**Finding the thickness of a film with (100) faces at which W3Si4Ge2 (C2/m) reaches a chosen surface energy**

Using UPET 0.3.1 with PET-OMat-S, several runs were made to find the thickness of a film with (100) faces at which W3Si4Ge2 (C2/m) has a surface energy of 1.827 J/m², allowing a difference of 0.001 J/m². Calculations can only be carried out at the following settings: 4, 8, 12 and 16 Å.

At 4 Å, the first calculation gives 1.906 J/m².

Since the first result was too high and it came from the setting at the very end of the range, the search had to move in the only direction left. This led to 8 Å, which gave 1.836 J/m².

This moved in the right direction, but not by enough. A run further on, at 12 Å, gives 1.827 J/m².

This is within the tolerance of the target, so the search ends here.